### Screening crystals that contain lithium by their volume per atom

The goal is a volume per atom of 34.0 Å³, within 0.4 Å³, found among 14 crystals that contain lithium. The volume per atom of each candidate is calculated in turn with PW91 in Quantum ESPRESSO 7.5.

The table below gives the mean atomic mass of each candidate, which is known beforehand.

| candidate | mean atomic mass (u) |
|---|---|
| LiAl (Fd-3m) | 17.0 |
| LiZnSb (P6_3mc) | 64.7 |
| Li2GaRh (F-43m) | 46.6 |
| Li2InRh (F-43m) | 57.9 |
| Li2GaAu (F-43m) | 70.1 |
| Li2NbBiO6 (R-3) | 41.2 |
| LiRh2Si2 (P4/mbm) | 53.8 |
| LiMgSn (half-Heusler) | 50.0 |
| CaLi2GeO4 (I-42m) | 23.8 |
| BaLiBi (P-6m2) | 117.8 |
| Li3In2 (R-3m) | 50.1 |
| LiCuSb (P6_3mc) | 64.1 |
| Li2TlAu (F-43m) | 103.8 |
| LiGa (Fd-3m) | 38.3 |

Earlier results for crystals that contain lithium show that those with a higher mean atomic mass mostly have a larger volume per atom. We use this to choose the next candidate.

We start with LiGa and get 15.4 Å³. That is below the target. A crystal with a higher mean atomic mass should help, so BaLiBi (117.8 u) is next, giving 33.9 Å³. This is the crystal we were looking for, so the search stops here.